Tuning the minimum direct gap of ScAl2GaN4 (Pm) through the strain along [010] under uniaxial stress

Calculations with WC in ABINIT are used to find the strain along [010] under uniaxial stress at which ScAl2GaN4 (Pm) has a minimum direct gap of 3.126 eV, to within 0.008 eV. The crystal structures had been relaxed with PBEsol before these calculations. The choice is limited to 0, +0.75, +1.5 and +2.25 %, because runs were possible only at these settings.

At 0 %, the first calculation gives 3.185 eV. With the first run at the limit of the range and its value too high, only the settings on the far side were left to try. +1.5 % came next and gave 3.074 eV. A linear estimate based on the last two runs points to about +0.80 %. We therefore run at +0.75 %, the closest available setting, and obtain 3.130 eV. This is within the tolerance, so the search ended after three runs.